### Ag (fcc): finding the pressure that gives the wanted elastic constant C12

To find the pressure at which the elastic constant C12 of Ag (fcc) comes to 137.38 GPa, give or take 2.00 GPa, I did a series of PET-OMAD-S runs in UPET 0.3.1. The only settings available for runs are 0, 3, 6 and 9 GPa.

The first run, at 0 GPa, gives 94.60 GPa. Since the starting setting was already an extreme one and the result was too low, I could only move in one direction. The next run, with 6 GPa, gives 117.70 GPa.

From a linear estimate over the last two runs, the target should be near 11.1 GPa. The nearest setting I can use is 9 GPa: 137.05 GPa. That is close enough to 137.38 GPa, so I ended the search here.